# Finding the strain along [110] under uniaxial stress that gives YPdBi (half-Heusler) the wanted volume per atom

At which strain along [110] under uniaxial stress does the volume per atom of YPdBi (half-Heusler) reach 25.03 Å³, within 0.02 Å³? I ran PET-MAD-S 1.6 calculations in UPET to find out. The settings we could run are 0, +1, +2 and +3 %. Nothing in between was computed.

Run 1 at 0 % comes out at 24.89 Å³.

The value so far is too low. Since stretching a crystal usually gives it more volume, the next run goes to +1 %, which gives 24.99 Å³.

Good direction, too small a step. At +3 % the result is 25.21 Å³.

The results at +1 % and +3 % bracket the target. The run at +2 %, which lies between them, gives 25.10 Å³.

Between +1 % and +2 % there is no other setting, and the target of 25.03 Å³ sits between their results. Neither is within the tolerance. The nearer one is +1 %, giving 24.99 Å³. Drawing a straight line between the two gives about +1.4 % for the target.